In this exercise, the mean nearest-neighbour distance of 12 crystals that contain sodium is calculated one candidate at a time, using PET-MAD-S 1.6 in UPET, until one comes within 0.0600 Å of 2.7944 Å. The table below lists the mean atomic mass of each candidate, which is already known.

```json
[
  {"candidate": "Cs2NaCl3", "structure": "P-3m1", "mean atomic mass (u)": 65.86},
  {"candidate": "NaAuSe", "structure": "P4/nmm", "mean atomic mass (u)": 99.64},
  {"candidate": "NaPb", "structure": "CsCl type", "mean atomic mass (u)": 115.09},
  {"candidate": "Na2Ga3", "structure": "I4/mmm", "mean atomic mass (u)": 51.03},
  {"candidate": "KNaPbP2", "structure": "P-4m2", "mean atomic mass (u)": 66.25},
  {"candidate": "NaLi2Sc3N3Cl3", "structure": "Cm", "mean atomic mass (u)": 26.68},
  {"candidate": "Na3Ag2Cl5", "structure": "R-3m", "mean atomic mass (u)": 46.20},
  {"candidate": "NaBBr4", "structure": "Cmcm", "mean atomic mass (u)": 58.90},
  {"candidate": "NaWO3", "structure": "cubic perovskite", "mean atomic mass (u)": 50.97},
  {"candidate": "NaSeCN", "structure": "R3m", "mean atomic mass (u)": 31.99},
  {"candidate": "Na2SO4", "structure": "Fddd", "mean atomic mass (u)": 20.29},
  {"candidate": "NaAlO2", "structure": "P4_12_12", "mean atomic mass (u)": 20.49}
]
```

Previous work on crystals that contain sodium shows that a higher mean atomic mass mostly comes with a larger mean nearest-neighbour distance, which gives us a sensible order in which to try the candidates.

First, Cs2NaCl3 is calculated, giving a mean nearest-neighbour distance of 3.1926 Å.

To bring the value down, we pick a crystal with a lower mean atomic mass: Na3Ag2Cl5, at 46.20 u. This gives 2.7937 Å.

Na3Ag2Cl5 meets the target with 2.7937 Å, after two runs.